Which of the crystals that contain cadmium meets a target elastic constant C11?

From a pool of 10 crystals that contain cadmium, one candidate at a time is calculated with PET-MAD-S 1.6 in UPET, with the goal of finding an elastic constant C11 of 63.67 GPa to within 2.00 GPa. Previously computed values of the volume per atom are collected for all candidates in the following table.

```
candidate     structure  volume per atom (Å³)
Cd2PCl             P3m1                 27.80
Sr2InCdHg4         R-3m                 26.40
RbYCdN2           P-4m2                 23.71
ZrCd3        Cu3Au type                 21.06
Mg2Cd2HgSe5         R3m                 28.04
Rb2CdPbBr6       P4/mmm                 37.66
Ca4Li2ZnCd         R-3m                 27.62
Li4Cd2CS2        P4/mmm                 15.59
YCd2Ge2           P-3m1                 23.23
CdSnTeS          P4/mmm                 26.58
```

Earlier results for crystals that contain cadmium indicate that those with a larger volume per atom mostly have a lower elastic constant C11, and this trend guides the choice of candidates.

The first candidate, YCd2Ge2, gives an elastic constant C11 of 117.99 GPa. With the value too high, a larger volume per atom is sought, and Rb2CdPbBr6 (37.66 Å³) is selected. It returns 49.71 GPa. Since the result lies below the target, the next candidate should have a smaller volume per atom. The choice is Mg2Cd2HgSe5 (28.04 Å³), giving 72.21 GPa. On the basis of the results obtained and the rule guiding the search, the sought crystal is expected to have a volume per atom between 28.04 Å³ and 37.66 Å³. None of the remaining untested candidates falls within this interval, and the search therefore ends without a match after three runs. The closest result was obtained for Mg2Cd2HgSe5, at 72.21 GPa.